# Computational screening of crystals of space group P2_1/m by mean nearest-neighbour distance

One at a time, 10 crystals of space group P2_1/m are calculated with r2SCAN in the unnamed code until one gives a mean nearest-neighbour distance of 2.6287 Å within 0.0400 Å. Below, the candidates are listed with their known mean atomic mass.

| candidate | mean atomic mass (u) |
|---|---|
| GeSn2As4 | 87 |
| GeSn2N4 | 52 |
| In6S7 | 70 |
| Sb2Te2S | 106 |
| WMoO6 | 47 |
| SrSO3 | 34 |
| SrSeO3 | 43 |
| TiW | 116 |
| HfVS4 | 60 |
| GeSn2P4 | 62 |

Earlier results for crystals of space group P2_1/m indicate that those with a higher mean atomic mass mostly have a larger mean nearest-neighbour distance, which is used to guide the search.

The calculation for GeSn2N4 comes first and returns 1.9204 Å. A higher mean atomic mass is needed, and Sb2Te2S (106 u) is calculated next, returning 2.7380 Å. Since the value is too high, In6S7 is tried next, having a lower mean atomic mass of 70 u. It yields 2.6055 Å. This identifies the crystal sought, which concludes the search.